**Finding a wanted surface energy among films with (10-10) faces**

The task is to find, among 11 films with (10-10) faces, one with a surface energy of 0.63 J/m², to within 0.08 J/m². Each candidate needs its own LDA calculation in VASP 6.6.1.

The table below lists the mean nearest-neighbour distance of each candidate, taken from earlier calculations.

| candidate | crystal structure | film | mean nearest-neighbour distance (Å) |
|---|---|---|---|
| Al2GaInO6(10-10) | P-3m1 | 5.4 Å | 1.8529 |
| Mg2PtSi(10-10) | P6_3/mmc | 3.7 Å | 2.3741 |
| HfTi2CN2(10-10) | P-3m1 | 10.6 Å | 2.0421 |
| AlP(10-10) | wurtzite | 6.6 Å | 2.2925 |
| CoAgSb2(10-10) | P-3m1 | 10.4 Å | 2.5375 |
| Ba2TiNbS6(10-10) | P-3m1 | 11.5 Å | 2.5377 |
| GaAs(10-10) | wurtzite | 10.3 Å | 2.3969 |
| AlN(10-10) | wurtzite | 16.1 Å | 1.8464 |
| LiAuSn2(10-10) | P-3m1 | 11.2 Å | 2.6417 |
| TiO(10-10) | P-62m | 11.4 Å | 1.9872 |
| MgTe(10-10) | wurtzite | 15.8 Å | 2.7269 |

Earlier results for films with (10-10) faces show that a larger mean nearest-neighbour distance mostly goes with a lower surface energy. We use this to choose the next candidate.

AlN(10-10) comes first, with a surface energy of 2.49 J/m². The value is too high. Next is GaAs(10-10), whose mean nearest-neighbour distance of 2.3969 Å is larger, and the result is 0.68 J/m². The value is close enough to 0.63 J/m², so this crystal is the answer.